### A crystal with a set band gap, sought among crystals that contain magnesium

Among 15 crystals that contain magnesium, we seek one with a band gap of 2.14 eV (within 0.20 eV). Candidates are calculated singly, with optB88-vdW in SIESTA, until one meets this.

The following table shows the mean nearest-neighbour distance of the candidates, as found in earlier calculations.

| candidate | mean nearest-neighbour distance (Å) |
|---|---|
| Mg8Si2GeSn (I4/mmm) | 2.80 |
| Mg4Se3S (Pm-3m) | 2.73 |
| BaMgFeH6 (F-43m) | 1.83 |
| Mg2InAgSe4 (I-42m) | 2.61 |
| MgSiO3 (C2/c) | 1.72 |
| Mg4SiSn (P4/mmm) | 2.83 |
| Mg2ZnCl6 (C2/m) | 2.50 |
| LiMgAgSn (F-43m) | 2.93 |
| MgZnO2 (Pmmn) | 2.12 |
| LiMgBi (P4/nmm) | 2.93 |
| Mg5Se2S3 (R3m) | 2.50 |
| Mg3CdTe4 (P-43m) | 2.82 |
| MgO (wurtzite) | 2.00 |
| Mg3ZnO4 (P4/mmm) | 2.12 |
| MgAg3 (Cu3Au type) | 2.93 |

Within crystals that contain magnesium, earlier calculations suggest that a larger mean nearest-neighbour distance usually comes with a smaller band gap. That tendency guides which candidate is tried next.

The first candidate is Mg3CdTe4, whose band gap comes out as 1.86 eV. The result is below the target. We therefore move to a smaller mean nearest-neighbour distance and take Mg4Se3S (2.73 Å), which gives 2.06 eV. The result fits the target, so this is the crystal in question. In all, two runs were made.